The question is which strain along [100] under uniaxial stress gives LaSO (Cmce) a volume per atom of 19.494 Å³, with a tolerance of 0.020 Å³. Runs with MACE-MPA-0 in MACE 0.3.16 settle it. Our calculations admit no settings other than -1.5, -0.75, 0, +0.75 and +1.5 %.

We begin at 0 % and obtain 19.649 Å³. So far the value is too high. Given that stretching a crystal usually gives it more volume, the search turns to -0.75 %, where the calculation yields 19.571 Å³. A straight line through the two latest runs meets the target near -1.49 %. The closest setting on offer is -1.5 %. It returns 19.496 Å³. This meets the target 19.494 Å³ within the tolerance and ends the search after three runs.